Aim of this series: pick out, from 15 crystals of space group P4/mmm, a crystal with a mean nearest-neighbour distance of 2.15 Å within 0.05 Å, calculating one candidate at a time with PET-MAD-S 1.6 in UPET.

Known beforehand, the mean atomic mass of each candidate is listed below.

```
candidate   mean atomic mass (u)
BaMg2Pb                    98.28
RbWAs2F                    87.63
Ba2ScNbO6                  50.85
K2AlF5                     25.02
SrCaTi2O6                  31.94
InAu4Pd2Bi                165.56
VMoC2                      42.73
TiNbAl5W                   57.44
In2SbAs                   106.58
Rb5PCl2                    66.15
AuHF2                      58.99
CsKF2                      52.50
TaAl                      103.97
LiAlAg2                    62.42
Cs2PdCl4                   73.43
```

Previous results for crystals of space group P4/mmm had shown that the mean nearest-neighbour distance was mostly larger where the mean atomic mass was higher. This was used to pick candidates. Run 1 was on K2AlF5. The mean nearest-neighbour distance came to 2.05 Å. Below target, so the search went to SrCaTi2O6, whose mean atomic mass of 31.94 u is higher. Result: 2.09 Å. Result too low. Moved to a higher mean atomic mass with VMoC2 (42.73 u): 2.13 Å. That matched the target of 2.15 Å within the tolerance, and the search among crystals stopped here.